**Searching among crystals that contain aluminium for a target band gap**

This part of the report searches 13 crystals that contain aluminium for one with a band gap of 2.9 eV, within 0.2 eV, and the band gap of each candidate is calculated in turn with HSE06@PBE in GPAW 26.7.0. The crystal structures used here had already been relaxed with PBEsol before these calculations were carried out.

The following table gives the mean atomic mass of each candidate, which was known before the search.

| candidate | structure | mean atomic mass (u) |
|---|---|---|
| AlAuS3 | Cc | 64 |
| AlGa3O6 | Pm | 33 |
| AlP | zinc blende | 29 |
| Al4P3N | P-43m | 27 |
| AlIn4SbAs5P | Cm | 84 |
| Al2GaIn5P8 | Fmm2 | 59 |
| Al3In2BN6 | Cm | 34 |
| CaLaAlO4 | I4mm | 39 |
| InAlSb2 | Cm | 96 |
| AlGaIn2O6 | Pm | 42 |
| Al2In2SbAs3 | C2 | 79 |
| AlHO2 | Pnnm | 15 |
| YAlGa2As4 | Pm | 69 |

For crystals that contain aluminium, earlier results indicate that a higher mean atomic mass usually goes together with a smaller band gap. This helped in deciding which candidate to try. The search begins with AlIn4SbAs5P, for which the calculation gives 0.4 eV. The result is too low, which points to a lower mean atomic mass. The next candidate is therefore Al2GaIn5P8, with a mean atomic mass of 59 u, and it gives 2.1 eV. According to a straight line through the last two results, a mean atomic mass of about 47 u should meet the target. The closest of the remaining crystals is AlGaIn2O6, with 42 u, which gives 2.8 eV. As this falls within the allowed deviation from 2.9 eV, this crystal is the one that was sought, and the search stopped here.